The question here is which strain along [001] under uniaxial stress gives La2LuAlO6 (C2/m) a transverse strain of 0.54 %, within 0.05 %. It is answered by a series of MACE-MPA-0+D3(BJ) calculations in MACE. Calculations are available only at the settings -1.6, -0.8, +0.8 and +1.6 %.

At +0.8 %, the first calculation yields -0.26 %.

The value so far is too low. Since a crystal that is stretched in one direction usually shrinks across it, the next run used -1.6 %, which gave 0.54 %. This is close enough to the target of 0.54 %, and the search stops.